**Searching crystals that contain tungsten for a chosen formation energy**

This entry searches 13 crystals that contain tungsten for a formation energy of −0.14 eV/atom. A deviation of 0.03 eV/atom is accepted. Each candidate is calculated in turn with rev-vdW-DF2 in VASP 6.6.1. The following table shows the volume per atom for each candidate. The values come from earlier calculations.

| candidate | structure | volume per atom (Å³) |
|---|---|---|
| Re2W2Se7S | P3m1 | 20.03 |
| WMo3Te7Se | Pm | 25.07 |
| NbW3Se8 | Pmm2 | 20.85 |
| ReWMoS6 | Cm | 17.73 |
| V3WTe7Se | Pm | 23.88 |
| Nb2WMoSe8 | Pmm2 | 21.17 |
| WMoTe3Se | P3m1 | 24.10 |
| WSiSnO6 | R3 | 13.09 |
| Au2WS4 | Ima2 | 22.60 |
| WMoTeS3 | P3m1 | 19.56 |
| NbW3Te8 | Pmm2 | 25.68 |
| TaW3Te2Se6 | P-6m2 | 22.01 |
| V2WSe4S2 | P3m1 | 19.85 |

Among crystals that contain tungsten, a larger volume per atom mostly goes with a higher formation energy. This rule comes from earlier results. It is used to pick the next candidate.

First, WMo3Te7Se is calculated. It gives −0.23 eV/atom. A result that is too low calls for a larger volume per atom. The candidate NbW3Te8 has 25.68 Å³. It yields −0.14 eV/atom. This is the crystal sought. The search stops after two runs.